Among 14 crystals of three elements, one with an effective electron mass of 1.19 mₑ within 0.04 mₑ is sought. The calculations use PBE+rVV10L in VASP 6.6.1, one candidate at a time. These results rest on structures relaxed earlier with PBE+D3(BJ).

Earlier calculations already provide minimum direct gap for all candidates, summarised in this table.

| candidate | structure | minimum direct gap (eV) |
|---|---|---|
| Ga3InSe4 | P3m1 | 0.50 |
| GaInS2 | P-6m2 | 1.00 |
| Sn3Se5S | R3 | 0.76 |
| AsPO4 | Pnma | 4.85 |
| Ga4TeSe3 | P3m1 | 0.45 |
| Al4Se3S | P3m1 | 2.18 |
| AuBiCl4 | C2/m | 1.06 |
| TiSnS4 | P3m1 | 0.57 |
| HfPtS4 | P2/m | 0.90 |
| ZnSnO2 | P2_1/m | 1.47 |
| WSeS | R3m | 1.81 |
| GaTlS2 | P-6m2 | 0.31 |
| LiPO2 | P3m1 | 2.21 |
| LiAsO2 | P3m1 | 2.30 |

The choice of candidates draws on earlier results for crystals of three elements, in which those with a larger minimum direct gap mostly show a larger effective electron mass.

For the first candidate, Ga4TeSe3, the effective electron mass comes out at 0.08 mₑ. The value lies below the target. A candidate with a larger minimum direct gap is needed. AsPO4, at 4.85 eV, gives 1.19 mₑ. Here the result is within the tolerance around the target 1.19 mₑ, so this is the crystal sought.